The aim here is to find the biaxial strain in the (001) plane that gives AlSb (zinc blende) a density of 4.03 g/cm³ within 0.01 g/cm³. All calculations were done with PET-OMat-S in UPET. Only 0, +1.5, +3 and +4.5 % can be used as settings.

At +4.5 %, the first calculation yields 3.93 g/cm³. The value so far is too low. Since stretching a crystal usually lowers its density, I moved to +1.5 %, which gave 4.03 g/cm³. This falls within the tolerance, which ends the search after two runs.